## On the pressure required for a given band gap of Rb2KNb3O9 (P3m1)

The aim was a band gap of 2.6 eV for Rb2KNb3O9 (P3m1), to within 0.1 eV, by adjusting the pressure. The calculations used vdW-DF-cx in SIESTA 5.4.2. These values refer to structures relaxed beforehand with HSE06. It should be said that the calculations are restricted to 0, 3, 6 and 12 GPa.

At 6 GPa, the calculation gives 2.2 eV.
Because the result is too low and the trend is not yet known, I ran a second calculation at 12 GPa. The result was 2.0 eV.
Since the previous step went the wrong way, 0 GPa was tried next and gave 2.6 eV.
This lies within the tolerance, so the search ends here.